Which of 12 crystals that contain zinc has an elastic constant C12 of 71.61 GPa, within 6.00 GPa? The elastic constant C12 is calculated for one candidate at a time with LDA in VASP 6.6.1. As a starting point, the table below gives the volume per atom of each candidate, taken from earlier calculations.

<table>
<tr><th>candidate</th><th>volume per atom (Å³)</th></tr>
<tr><td>HfZn3 (Cu3Au type)</td><td>15.180</td></tr>
<tr><td>TiZn3 (Cu3Au type)</td><td>13.835</td></tr>
<tr><td>MgZnTe2 (R3m)</td><td>29.705</td></tr>
<tr><td>Mg2ZnO3 (P-3m1)</td><td>9.151</td></tr>
<tr><td>ZnNi2Ge (Heusler)</td><td>11.434</td></tr>
<tr><td>MnZn (CsCl type)</td><td>12.215</td></tr>
<tr><td>ZnCu (CsCl type)</td><td>11.908</td></tr>
<tr><td>Zn4SeO7 (F-43m)</td><td>12.044</td></tr>
<tr><td>Mg3ZnSe4 (P4/mmm)</td><td>19.218</td></tr>
<tr><td>ZnO (rock salt)</td><td>9.429</td></tr>
<tr><td>Zn2SeS (P4/mmm)</td><td>16.633</td></tr>
<tr><td>ZnFe3 (Cu3Au type)</td><td>10.863</td></tr>
</table>

In crystals that contain zinc, as earlier results show, those with a larger volume per atom mostly have a lower elastic constant C12. The search is directed accordingly.

The first candidate is MnZn, with an elastic constant C12 of 156.24 GPa.

Since the result is too high, the next candidate should have a larger volume per atom. We choose Mg3ZnSe4, with 19.218 Å³, and obtain 42.51 GPa.

A straight line through the last two results puts the target at a volume per atom of about 17.426 Å³. Of the crystals left, Zn2SeS comes nearest, with 16.633 Å³, and gives 69.90 GPa.

This crystal is therefore the one that was sought, and the search ends after three runs.